### HfSnS4 (Cmmm): finding the biaxial strain in the (001) plane that gives the wanted strain normal to the plane

The task: find the biaxial strain in the (001) plane at which HfSnS4 (Cmmm) has a strain normal to the plane of -0.53 %, within 0.10 %. We use PBEsol in VASP for each run. The calculations can be done at -1.5, -0.75, +0.75 and +1.5 %. No other settings are available.

Our first setting is -0.75 %. It gives 0.64 %.

The last value was too high. Since a crystal that is stretched in a plane usually gets thinner across it, the right move is toward +0.75 %. The result there is -0.59 %. That falls within the tolerance. We are done after two runs.